We are given 11 films that contain selenium and need one with an ionisation energy of 5.8 eV, to within 0.1 eV. Candidates are calculated one by one using PBE in GPAW 26.7.0. Here are the candidates together with their band gap, taken from earlier calculations.

\begin{tabular}{lrrr}
\hline
candidate & crystal structure & film & band gap (eV) \\
\hline
Zn4TeSe2S(11-20) & P3m1 & 10.2 Å & 1.59 \\
CdSe(110) & zinc blende & 4.4 Å & 1.86 \\
ScSnSe2I(100) & I-4m2 & 6.8 Å & 0.70 \\
ZnCd2TeSe2(11-20) & P3m1 & 4.4 Å & 1.97 \\
Cd2HgSeS2(11-20) & P3m1 & 8.6 Å & 1.24 \\
ZnIn2Se4(101) & I-42m & 5.2 Å & 1.38 \\
Sc2Te2Se(11-20) & P-6m2 & 4.4 Å & 0.40 \\
ZnCdSeS(11-20) & P3m1 & 6.2 Å & 2.02 \\
Zr2Ti2SeO7(100) & – & 8 Å, Se at the surface & 2.49 \\
NaAgSe(110) & – & 10 Å, Ag at the surface & 0.54 \\
Pb2SeS(110) & P4/mmm & 9.2 Å & 0.73 \\
\hline
\end{tabular}

Since earlier results for films that contain selenium show that a larger band gap mostly comes with a higher ionisation energy, the band gap serves as a guide. To start, we take ScSnSe2I(100), which gives 5.3 eV. As the value falls short of the target, the next candidate should have a larger band gap. This is Cd2HgSeS2(11-20), at 1.24 eV, which gives 5.8 eV. This is the crystal we were looking for, so the search ends.